Here is our question. Which of 16 crystals that contain hafnium has a band gap of 5.119 eV, within 0.200 eV? We calculate the band gap for one candidate at a time, using HSE06@PBE in GPAW. Before these calculations, the structures were relaxed. The method used for that step was r2SCAN+D3(BJ).

The mean atomic mass does not need to be calculated. The table below gives it for every candidate.

<table>
<tr><th>candidate</th><th>structure</th><th>mean atomic mass (u)</th></tr>
<tr><td>Zr2HfS6</td><td>P-3m1</td><td>61</td></tr>
<tr><td>HfCl4</td><td>P2/c</td><td>64</td></tr>
<tr><td>HfSn2S6</td><td>P-3m1</td><td>68</td></tr>
<tr><td>HfSnCl8</td><td>P2</td><td>58</td></tr>
<tr><td>HfSe2</td><td>CdI2 type</td><td>112</td></tr>
<tr><td>HfSeS</td><td>R3m</td><td>97</td></tr>
<tr><td>ZrHfCl8</td><td>P-1</td><td>55</td></tr>
<tr><td>Hf3Se5S</td><td>R3</td><td>107</td></tr>
<tr><td>ZrHf4Se10</td><td>C2/m</td><td>106</td></tr>
<tr><td>ZrHf2Se5S</td><td>Cm</td><td>97</td></tr>
<tr><td>HfSn2SeS5</td><td>Cm</td><td>73</td></tr>
<tr><td>HfSn3S8</td><td>P-3m1</td><td>66</td></tr>
<tr><td>ZrHf4Se10</td><td>P-3m1</td><td>106</td></tr>
<tr><td>ZrHfSnSe6</td><td>P3m1</td><td>96</td></tr>
<tr><td>HfSeS</td><td>P2_1/m</td><td>97</td></tr>
<tr><td>ZrHf2S6</td><td>P-3m1</td><td>71</td></tr>
</table>

Here is a useful pattern from earlier results. Among crystals that contain hafnium, the band gap is mostly smaller when the mean atomic mass is higher. This guides the search.

Let us begin with HfSn3S8. Its band gap is 1.583 eV.

The value lies below the target. The next candidate should have a lower mean atomic mass. ZrHfCl8 has 55 u, and it gives 5.219 eV.

So this crystal matches the target of 5.119 eV. We can stop the search now.